### Crystals of space group I4_1/amd: search by band gap

This section searches 11 crystals of space group I4_1/amd for a band gap of 1.587 eV within 0.200 eV, calculating one candidate after another with HSE06 in VASP. Values of formation energy for the candidates, from earlier calculations:

| candidate | formation energy (eV/atom) |
|---|---|
| BiVO4 | -2.0190 |
| HfSiS4 | -1.1023 |
| ZrSiSe4 | -0.8863 |
| SiO2 | -2.7440 |
| ZrO2 | -3.6393 |
| MgHfN2 | -1.6272 |
| CaHfN2 | -1.5886 |
| HfSiSe4 | -0.8435 |
| BaCu2O2 | -1.4579 |
| HfGeO4 | -2.7574 |
| TaBiO4 | -2.1294 |

For crystals of space group I4_1/amd, earlier results indicate that the band gap is mostly smaller where the formation energy is higher. The search uses this as a guide. Calculation begins with HfSiS4, which gives 2.678 eV. The result exceeds the target. The next candidate has a higher formation energy: HfSiSe4 (-0.8435 eV/atom), giving 1.587 eV. With this result the crystal matches the target of 1.587 eV within the tolerance, and the search stops.